### Finding the strain along [1-100] under uniaxial stress that gives Si3C (R3m) a chosen density

The density of Si3C (R3m) depends on the strain along [1-100] under uniaxial stress. We look for the strain along [1-100] under uniaxial stress that gives 2.754 g/cm³, within 0.005 g/cm³. For this we run PBE calculations in VASP 6.6.1. Settings in between cannot be run. The allowed settings are -4.5, -3, -1.5 and 0 %.

The first run is at 0 %. It gives 2.694 g/cm³. The last result was too low. The next step follows from the fact that stretching a crystal usually lowers its density. We therefore try −3 %. The run gives 2.757 g/cm³. The tolerance is met. The search took two runs in total.